Here, Tersoff calculations in LAMMPS locate the biaxial strain in the (110) plane that gives SiO2 (I-4) a volume per atom of 16.84 Å³ to within 0.03 Å³. Only the settings -1.5, -0.75, 0, +0.75 and +1.5 % are available for this search.

A first run at 0 % returns 16.73 Å³.

The value so far is too low. Since stretching a crystal usually gives it more volume, the search moves to +0.75 %, which gives 16.86 Å³.

This lies within the tolerance, so the search stops here.